At which strain along [001] under uniaxial stress does the volume per atom of GaB5As6 (Pmm2) come to 14.94 Å³, within 0.01 Å³? This was answered with r2SCAN calculations in VASP 6.6.1. Runs were possible only at -3, -2, -1 and 0 %.

The first run, at 0 %, gave 15.03 Å³.

The last value came out too high. As stretching a crystal usually gives it more volume, the appropriate side was clear, and −1 % produced 14.94 Å³. The run at −1 % gave 14.94 Å³, which met the target of 14.94 Å³. In total, two runs were made.